Screening crystals of three elements for a chosen Debye temperature

I looked among 13 crystals of three elements for a Debye temperature of 651.0 K, within 20.0 K. The Debye temperature was calculated for one candidate after another, with PET-OMAD-S in UPET 0.3.1.

Earlier calculations give the mean nearest-neighbour distance of all candidates, as listed below.

| candidate | structure | mean nearest-neighbour distance (Å) |
|---|---|---|
| In7BAs8 | Pmm2 | 2.4932 |
| NbSiC2 | P3m1 | 1.9639 |
| Nb4SeS3 | P-6m2 | 2.5131 |
| Ti2TaRu3 | Cmmm | 2.6608 |
| VWC2 | P-6m2 | 2.0372 |
| NbPt2Si3 | Pmc2_1 | 2.4575 |
| Sc7GaN8 | P-6m2 | 2.1156 |
| Y2ZnHg | Heusler | 3.1185 |
| NaScO2 | R-3m | 2.1991 |
| HfTaB4 | Pmmm | 2.0030 |
| AlGaCo2 | Heusler | 2.4508 |
| SrZn2Cu3 | P6/mmm | 2.6072 |
| Ga2BP3 | P3m1 | 2.1529 |

I relied on a trend seen in earlier results for crystals of three elements: where the mean nearest-neighbour distance is larger, the Debye temperature mostly falls.

I started with In7BAs8, which gives 237.2 K.

The result lies below the target, so the next candidate was HfTaB4, with a smaller mean nearest-neighbour distance of 2.0030 Å. Its result is 642.0 K.

This crystal is the one I was looking for.